### Search over biaxial strain in the (001) plane for a target mean nearest-neighbour distance in Hf3W4Si5 (Cm)

This report covers a search for the biaxial strain in the (001) plane that gives Hf3W4Si5 (Cm) a mean nearest-neighbour distance of 2.518 Å within 0.001 Å, based on PET-OMAD-S calculations in UPET. Calculations are restricted to the settings -1.5, -0.75, 0, +0.75 and +1.5 %.

The initial calculation is made at 0 % and returns 2.521 Å. Status: the value is too high. It is known that stretching a crystal usually moves its atoms apart. Setting -0.75 % lies on the side this indicates, and its result is 2.518 Å. The search ends here, since the result is close enough to the target. Total: two runs.